## Tuning the minimum direct gap of AlGa2N3 (P3m1) by biaxial strain in the (0001) plane

The question is at which biaxial strain in the (0001) plane the minimum direct gap of AlGa2N3 (P3m1) equals 2.69 eV, to within 0.02 eV. It is answered by r2SCAN calculations carried out in GPAW. The geometries are those obtained from an earlier relaxation with PBEsol. Runs are available only at the following settings: 0, +1, +2 and +3 %.

The first run is made at +3 % and gives 2.49 eV.

The first run used a setting at one end of the available range and gave a value below the target. Only settings on one side remain. The next run uses +2 % and gives 2.69 eV.

This meets the target within the tolerance, which concludes the search.